To find the biaxial strain in the (10-10) plane that brings the volume per atom of TaNb3N4 (P-6m2) to 10.642 Å³ (within 0.010 Å³), a series of PBEsol calculations was run in VASP. Runs are available only at 0, +0.5, +1 and +1.5 %.

At 0 %, the starting point, the result is 10.435 Å³.

At this stage the value is too low. Given that stretching a crystal usually gives it more volume, +0.5 % is the setting to try. It returns 10.505 Å³.

A straight line through the last two runs reaches the target at about +1.48 %. The nearest available setting is +1.5 %, which gives 10.648 Å³.

This lies within tolerance of the target of 10.642 Å³, and the search ends after three runs.

For reference, the runs are tabulated here in the sequence in which they were carried out.

| strain (%) | volume per atom (Å³) |
|---|---|
| 0 | 10.435 |
| 0.5 | 10.505 |
| 1.5 | 10.648 |